Finding the biaxial strain in the (0001) plane at which HfSe2 (CdI2 type) reaches a target band gap

The question: at which biaxial strain in the (0001) plane does the band gap of HfSe2 (CdI2 type) reach 0.981 eV, within 0.020 eV? We answer it with HSE06 calculations in VASP. Geometry: relaxed with PBE+D3(BJ) before the calculations shown here. Runs are possible only at -1.5, 0, +1.5 and +3 %.

We start at +3 %. The result is 1.027 eV. The first run used the setting at one end of the range, and its value came out too high. Only settings on one side remain, so 0 % is next. It gives 0.890 eV. From the last two runs, a linear estimate gives about +2.0 %. The closest setting we can use is +1.5 %. This gives 0.973 eV. The tolerance is met, and no further run is needed.